## Finding a crystal with a set band gap among crystals of space group I-4m2

This part of the report searches 9 crystals of space group I-4m2 for one with a band gap of 2.3 eV, within 0.1 eV, and the band gap of each candidate is calculated in turn with HSE06 in the unnamed plane-wave code. The geometries were not relaxed as part of these calculations, but had been relaxed beforehand with PBEsol.

The mean atomic mass of every candidate is already known and is listed in the table below.

```
candidate  mean atomic mass (u)
Ga2GeTe4                 103.21
MnCd2S3                   62.66
Hf2SiSnO8                 52.65
GaGeBiSe4                 95.32
GaGeSbTe4                110.64
AlGa2P3                   43.23
ErNbO4                    54.03
AlGa2As3                  65.20
MnZn2S3                   46.98
```

Since earlier results for crystals of space group I-4m2 show that a higher mean atomic mass generally comes with a smaller band gap, this was used as a guide in the search. Starting with GaGeBiSe4, the band gap comes out as 0.0 eV. The result is too low, which points to a lower mean atomic mass. The next candidate is therefore AlGa2As3, with a mean atomic mass of 65.20 u, and it gives 1.8 eV. Drawing a straight line through the last two results, the target would be reached at a mean atomic mass of about 56.83 u, so the nearest remaining candidate, ErNbO4 (54.03 u), was calculated next and gives 0.0 eV. Contrary to the rule of thumb, the result for ErNbO4 went away from the target, showing that the mean atomic mass is not all that counts, and so the search carries on. Since the result is too low, I chose a crystal with a lower mean atomic mass next, namely AlGa2P3 (43.23 u), and it gives 2.3 eV. Since this result lies within the tolerance, this crystal is the one being looked for, and the search was complete after four runs.